**Searching crystals that contain tantalum for a wanted maximum zone-centre phonon frequency without LO shift**

The goal is a maximum zone-centre phonon frequency without LO shift of 227.18 cm⁻¹, within 20.00 cm⁻¹. The candidates are 14 crystals that contain tantalum. We calculate them one after the other with PET-OMat-S, using UPET 0.3.1. Earlier calculations provide one more number per candidate, the mean nearest-neighbour distance. See the table.

| candidate | structure | mean nearest-neighbour distance (Å) |
|---|---|---|
| TaW2 | P-3m1 | 2.7813 |
| Sc3Ta3Cd2 | P-4m2 | 2.9943 |
| Ta2MoSi6 | Immm | 2.6504 |
| Ta2Mo3 | R-3m | 2.7502 |
| NaTaH3O | P-1 | 1.9532 |
| LaTaP2Cl2 | R-3m | 2.6128 |
| TaNbCo12Mo2 | P-6m2 | 2.4960 |
| TaNb2C3 | P-6m2 | 2.2745 |
| TaW2 | I4/mmm | 2.7712 |
| ScTaO4 | I4_1md | 1.9964 |
| Y4TaN5 | I4 | 2.2389 |
| TaNbMoC2 | R3m | 2.1609 |
| TaCo4Mo | F-43m | 2.4885 |
| Ta2Mo2Si7Ge | Imm2 | 2.6618 |

Among crystals that contain tantalum, the maximum zone-centre phonon frequency without LO shift is mostly lower where the mean nearest-neighbour distance is larger. This is known from earlier results. We choose candidates with it in mind.

First we calculate TaW2 (I4/mmm). Its maximum zone-centre phonon frequency without LO shift is 204.08 cm⁻¹. This falls short. We try Ta2Mo3, with a smaller mean nearest-neighbour distance of 2.7502 Å. It gives 236.63 cm⁻¹. This is the crystal we were looking for.